# Finding the share of Rb replaced by Ag that gives RbBr (rock salt) a set volume per atom

The task: find the share of Rb replaced by Ag that gives RbBr (rock salt) a volume per atom of 35.123 Å³, within 0.900 Å³. We calculate with PET-OMAD-S in UPET 0.3.1. Our data set gives results at 0, 25, 50, 75 and 100 % only.

We begin with 100 %. This gives 22.857 Å³.

With the first run placed at the extreme end of the range and its result too low, the search could only move in one direction. 75 % was therefore tried next, giving 26.700 Å³.

We draw a straight line through the last two results. It hits the target near 20 %. We run at 25 %, the closest setting, and get 35.347 Å³.

The result is within the tolerance, so no further run is needed.